Among 13 crystals of space group I-42m, I wanted one with a band gap of 0.978 eV, to within 0.060 eV. The band gap was calculated with PBEsol in GPAW 26.7.0 for one candidate at a time. Before these calculations, the structures had been relaxed with r2SCAN. Known mean atomic mass of the candidates:

| candidate | mean atomic mass (u) |
|---|---|
| Zn2InCuS4 | 54.67 |
| ZnCu2GeTe4 | 96.94 |
| NaLaHf2O6 | 61.49 |
| In2CdSnP4 | 73.08 |
| ZrZnCu2Se4 | 74.95 |
| Cu2HgSnS4 | 71.83 |
| Cu2HgSbS4 | 72.21 |
| ZnIn2Se4 | 87.27 |
| Zn2AlCuS4 | 43.69 |
| BeCd3S4 | 59.31 |
| Ti2InAgO6 | 41.44 |
| Cu2HgSiSe4 | 83.96 |
| NbCu3S4 | 51.47 |

The choice follows a trend seen earlier among crystals of space group I-42m, where a higher mean atomic mass mostly goes with a smaller band gap. I started with ZnIn2Se4, which gives 0.829 eV. To bring the value up I chose Cu2HgSiSe4, with a lower mean atomic mass (83.96 u). It gives 0.000 eV. Cu2HgSiSe4 broke the rule of thumb, moving away from the target, so mean atomic mass is only a rough guide. The search continued. Since the result is below the target, I picked Cu2HgSbS4, with a lower mean atomic mass of 72.21 u. Its result is 0.000 eV. Below the target, so I went to a lower mean atomic mass. Zn2InCuS4 (54.67 u) gives 0.730 eV. From a linear estimate over the last two runs, the mean atomic mass should be about 48.71 u. The closest remaining candidate is NbCu3S4 at 51.47 u, which gives 0.269 eV. For NbCu3S4 the value went the wrong way despite its mean atomic mass. The rule of thumb does not hold every time, and I carried on. Since the result is below the target, I picked Ti2InAgO6, with a lower mean atomic mass of 41.44 u. Its result is 0.997 eV. This is the crystal I was looking for, so the search ends here.